### Finding the shear strain between [001] and [110] that gives InP (zinc blende) its desired mean nearest-neighbour distance

Calculations with PBEsol, performed in the unnamed code, are used to locate the shear strain between [001] and [110] at which InP (zinc blende) has a mean nearest-neighbour distance of 2.5392 Å, within 0.0009 Å. Calculations are available only at the following settings: 0, +1.8, +3.6 and +5.4 %.

Starting at 0 % gives a value of 2.5454 Å. Since the first run already used an extreme setting and its result came out too high, there was no choice about the direction of the next step. That step was +1.8 %, with a result of 2.5387 Å. That is close enough to the target of 2.5392 Å, so the search stops after two runs. Between the runs, the value should pass through exactly 2.5392 Å at approximately +1.67 %.